Among 10 crystals with the fluorite structure, which reaches a shear modulus of 32 GPa to within 4 GPa? Calculations with the unnamed plane-wave code at the PBEsol level, one crystal at a time, decide it.

From earlier calculations, the candidates have the following formation energies:

| candidate | formation energy (eV/atom) |
|---|---|
| PtSn2 | -0.486 |
| LaH2 | -0.673 |
| TiO2 | -2.881 |
| AgSn2 | 0.000 |
| ZrO2 | -3.476 |
| NiSi2 | -0.452 |
| HfO2 | -3.494 |
| NbO2 | -2.412 |
| LiGa2 | -0.010 |
| NiGe2 | -0.232 |

For crystals with the fluorite structure, earlier results mostly pair a higher formation energy with a lower shear modulus, and this guides the search.

The search begins with LiGa2, at 9 GPa. Too low. Next is LaH2, with the lower formation energy of -0.673 eV/atom, giving 33 GPa. The target, 32 GPa, is met within tolerance, so the search ends with this crystal after two runs.